## Searching among crystals that contain fluorine for a crystal with a chosen energy of the first bright exciton

The search covers 15 crystals that contain fluorine and looks for an energy of the first bright exciton of 6.812 eV, allowing 0.100 eV. Candidates are calculated singly with HSE06+BSE, using VASP. These calculations start from structures relaxed in a preceding step with r2SCAN. The table below gives the mean atomic mass of each candidate, which is available before the search begins.

| candidate | structure | mean atomic mass (u) |
|---|---|---|
| RbZnF3 | cubic perovskite | 41.6 |
| TiZnF6 | R-3 | 28.4 |
| CaPbF4 | P4/mmm | 53.9 |
| CaF2 | fluorite | 26.0 |
| KZnF3 | cubic perovskite | 32.3 |
| ZrZnF6 | R-3 | 33.8 |
| Ca4Cl5F3 | Pm | 32.9 |
| HfZnF6 | R-3 | 44.7 |
| Ca4ClF7 | Pm | 27.4 |
| Ca3PbF8 | Pm-3m | 40.0 |
| CaPb3F8 | Pm-3m | 67.8 |
| ZnTlF3 | cubic perovskite | 65.4 |
| BaF2 | P-62m | 58.4 |
| Ba2CuO2F | R-3m | 64.9 |
| CaF2 | P-62m | 26.0 |

In earlier results for crystals that contain fluorine, crystals whose mean atomic mass is higher mostly have an energy of the first bright exciton that is lower, which serves as a guide for the selection.

1. Beginning with CaF2 (fluorite), the workflow obtains an energy of the first bright exciton of 8.289 eV.
2. This is too high, so the next candidate should have a higher mean atomic mass. The choice is RbZnF3, whose mean atomic mass is 41.6 u, and it gives 6.795 eV.

This crystal is therefore the one the search was looking for, and the search ends after two runs.